# Pressure needed for a given Fermi velocity in MoP (WC type)

The aim is to find the pressure at which MoP (WC type) has a Fermi velocity of 6.48 ×10⁵ m/s, within 0.01 ×10⁵ m/s. Method: r2SCAN in the unnamed plane-wave code. Runs are possible only at the following settings: 0, 2, 4 and 6 GPa.

First run: 0 GPa, result 6.39 ×10⁵ m/s.

Starting at the extreme setting left a value that is too low. Every remaining setting lies on one side. The next run uses 4 GPa and gives 6.58 ×10⁵ m/s.

By a straight line through the last two points, the target lies at about 1.9 GPa. 2 GPa is the nearest setting and gives 6.49 ×10⁵ m/s.

This meets the target of 6.48 ×10⁵ m/s within the tolerance, and the search ends after three runs.